Which biaxial strain in the (0001) plane brings the density of InAs (wurtzite) to a set value?

We look for the biaxial strain in the (0001) plane that brings the density of InAs (wurtzite) to 5.510 g/cm³, with a tolerance of 0.020 g/cm³. Each run uses PBEsol in Quantum ESPRESSO. For this task, you pick your runs from -2, -1, 0, +1 and +2 % and from nothing else.

You start at 0 % and obtain 5.585 g/cm³. The current value is too high. From physics we know that stretching a crystal usually lowers its density, so +2 % is the sensible next choice. It yields 5.431 g/cm³.

A straight line through the last two runs reaches the target at about +1.0 %. The nearest available setting is +1 %, which gives 5.506 g/cm³. That meets the target within the tolerance. The search ends here, after three runs.